### Finding a crystal with a set Debye temperature among crystals of four elements

The task is to find, among 14 crystals of four elements, a crystal whose Debye temperature is 304.3 K to within 20.0 K. Each candidate is calculated separately using UPET 0.3.1 with PET-OMAD-S.

I start from earlier calculations, which give the mean nearest-neighbour distance for every candidate:

<table>
<tr><th>candidate</th><th>structure</th><th>mean nearest-neighbour distance (Å)</th></tr>
<tr><td>Al2In3Sb3N2</td><td>Imm2</td><td>2.401</td></tr>
<tr><td>K2InAgCl6</td><td>Fm-3m</td><td>2.749</td></tr>
<tr><td>AlIn4Sb2As3</td><td>R3m</td><td>2.621</td></tr>
<tr><td>Nb2FeRuSb2</td><td>P-4m2</td><td>2.582</td></tr>
<tr><td>Sc6AlInN8</td><td>P2</td><td>2.181</td></tr>
<tr><td>YScPt2Sb2</td><td>P-4m2</td><td>2.766</td></tr>
<tr><td>ZrTa2MoC2</td><td>P3m1</td><td>2.173</td></tr>
<tr><td>Cu2ZnSnS4</td><td>I-42m</td><td>2.299</td></tr>
<tr><td>ZrTiV2Si8</td><td>C222</td><td>2.511</td></tr>
<tr><td>Rb2InAgBr6</td><td>Fm-3m</td><td>2.922</td></tr>
<tr><td>Mg6Te3Se2S</td><td>Pm</td><td>2.586</td></tr>
<tr><td>PdPt3Si2Ge2</td><td>Pm</td><td>2.439</td></tr>
<tr><td>Zn3Cd3Se5S</td><td>P3m1</td><td>2.473</td></tr>
<tr><td>AlB2SbAs2</td><td>P3m1</td><td>2.201</td></tr>
</table>

Earlier results for crystals of four elements indicate that the Debye temperature tends to be lower when the mean nearest-neighbour distance is larger, so I chose candidates with this in mind. The first candidate is Al2In3Sb3N2, with a Debye temperature of 203.2 K. The value is too low. So the next pick is Cu2ZnSnS4, whose mean nearest-neighbour distance is smaller, at 2.299 Å. It gives 302.4 K. I therefore ended the search here, since this is the crystal I set out to find.